**Crystals of space group P3m1: screening by density of states near the Fermi level**

For 11 crystals of space group P3m1, the question is which one has a density of states near the Fermi level of 0.43 states/eV per atom within 0.02 states/eV per atom. Runs use PBE with GPAW 26.7.0, one crystal at a time. The crystal structures were relaxed beforehand with LDA. The mean atomic mass is already known for each candidate:

```
candidate,mean atomic mass (u)
CdSiP2,51
AlGa3SbN3,50
TaNbCrC3,60
Si3GeSnC3,39
AlCoTeSe,73
AlGa3AsN3,44
AlGa3PN3,39
CdSiAs2,73
Ti2TaCu3,78
MnSiSb2,82
HfTaNbC3,81
```

In earlier results for crystals of space group P3m1, those whose mean atomic mass is higher mostly have a higher density of states near the Fermi level. The selection follows this rule, restricted to crystals of space group P3m1.

First candidate: AlGa3SbN3, giving 0.17 states/eV per atom. The next candidate, TaNbCrC3, has a higher mean atomic mass of 60 u and gives 0.43 states/eV per atom. With this result the crystal meets the target of 0.43 states/eV per atom, after two runs in all.